Which of 8 gold-doped crystals has a gap between filled and empty levels of 1.318 eV, within 0.100 eV? The gap between filled and empty levels is calculated for one candidate at a time with HSE06 in the unnamed plane-wave code.

From earlier calculations, the change in volume per atom values are as follows.

```
candidate      crystal structure                      defect  change in volume (%)
Nb2O5                       C2/c  Au-doped, cell of 42 atoms                 −0.80
Sn2PbTeSe2                  P2_1  Au-doped, cell of 24 atoms                 −0.86
CdCuAgSiTe4                  I-4  Au-doped, cell of 40 atoms                 −0.99
LiTaO3                       R3c  Au-doped, cell of 70 atoms                 −0.44
Cs3K2AgSb2                  R-3m  Au-doped, cell of 32 atoms                 −0.36
BaSi2                       Pnma  Au-doped, cell of 48 atoms                  0.19
Ag2HgSiTe2Se2                 C2  Au-doped, cell of 32 atoms                 −0.97
ZnCdSi2P4                    I-4  Au-doped, cell of 40 atoms                 −0.77
```

For gold-doped crystals, previous results link a larger change in volume per atom to a larger gap between filled and empty levels in most cases, which informs the next choice.

The search starts with Au-doped CdCuAgSiTe4, which gives 0.000 eV.

Since the value is below the target, a candidate with a larger change in volume per atom follows: Au-doped LiTaO3, at −0.44 %. Result: 3.514 eV.

A linear estimate from the last two results gives a change in volume per atom of about −0.78 %. The closest remaining candidate is Au-doped ZnCdSi2P4 (−0.77 %), which yields 0.311 eV.

Outcome: none. Interval for the change in volume per atom, from the results and the search rule: −0.77 % to −0.44 %. Untried candidates in that interval: none. Closest result: Au-doped ZnCdSi2P4, 0.311 eV.